Adjustment of volume per atom to obtain a given pressure in W (Pm-3m)

The search described here concerns the volume per atom at which the pressure of W (Pm-3m) attains 20 GPa, allowing a deviation of 1 GPa. It relies on calculations with PBEsol, run in VASP. The set of permitted settings comprises 16.301, 16.682, 16.731 and 17.773 Å³ and nothing beyond these.

The first run, at 16.301 Å³, gives 25 GPa.

The result so far is too high. The relation that a smaller volume means a higher pressure determines the side on which the search continues, and the calculation at 16.682 Å³ yields 20 GPa. This agrees with the target within the tolerance, so no further calculation is required.